Among 10 crystals that contain indium, we seek one with an effective hole mass of 0.78 mₑ within 0.03 mₑ. The effective hole mass is calculated for one candidate at a time with PBEsol in VASP. The band gap of each candidate, known from earlier calculations, is listed below.

```
candidate,structure,band gap (eV)
LaIn2BiO6,R32,1.95
YInN2,P2_1/m,0.74
Al3In2AsP4,Imm2,1.35
Al2In3As4P,Cm,0.55
Al6InSb5As2,Imm2,0.69
ScGa4In3N8,P1,1.03
In2Te3,I4_1md,1.18
LuScIn2O6,I-42m,1.67
AlIn3As2P2,Fmm2,0.59
LiIn2AgSe4,I-4,0.76
```

Within crystals that contain indium, a larger band gap has mostly been found together with a larger effective hole mass in previous results, and this observation informs which candidate is examined next.

The search starts with Al2In3As4P, which gives 0.11 mₑ.

The value lies below the target. The next candidate, In2Te3, has a larger band gap of 1.18 eV and gives 0.31 mₑ.

The result being too low, the search proceeds to LuScIn2O6, whose band gap of 1.67 eV is larger. It returns 0.79 mₑ.

With this result, the desired crystal has been found after three runs in total.